The target is a change in volume per atom of -1.6 % for CaAl2 (cubic Laves), with a tolerance of 0.1 %. The pressure is varied, and each setting is calculated with vdW-DF-cx in SIESTA. Only the values 0.5, 1, 1.5 and 2 GPa can be sampled in the calculations.

The first run, at 1.5 GPa, gives -2.4 %. Too low so far. To find the direction, a second run is made at 0.5 GPa, giving -0.8 %. From a straight line through the last two points, the target lies at about 1.00 GPa. The run at 1 GPa gives -1.6 %. This value is close enough to the target. The search is complete after three runs.